The aim is to find, among 10 crystals of space group P4/mmm, a crystal whose volume per atom is 11.16 Å³ to within 0.30 Å³. Candidates were calculated one after another using PBEsol in the unnamed code.

The table below lists the mean atomic mass of each candidate, which is already known.

| candidate | mean atomic mass (u) |
|---|---|
| LaMg2TaO6 | 46 |
| LaLu2YO6 | 67 |
| V4CoRu | 61 |
| Li6BrClO2 | 19 |
| Al2GaCo3 | 50 |
| InAuSn2 | 137 |
| Al5RhWMo | 65 |
| Zr3HfC4 | 63 |
| LaMnZn2 | 81 |
| V2AlFe3 | 49 |

Within crystals of space group P4/mmm, the mean atomic mass and the volume per atom have mostly risen together in earlier results, those with a higher mean atomic mass having a larger volume per atom. The next candidate is chosen accordingly.

The first candidate is Al5RhWMo, whose volume per atom comes out as 14.72 Å³. As the result exceeds the target, the search moves to a lower mean atomic mass. The next candidate, V2AlFe3 (49 u), yields 11.34 Å³. The result falls within the tolerance, so this crystal is the one that was looked for, and the search ends after two runs.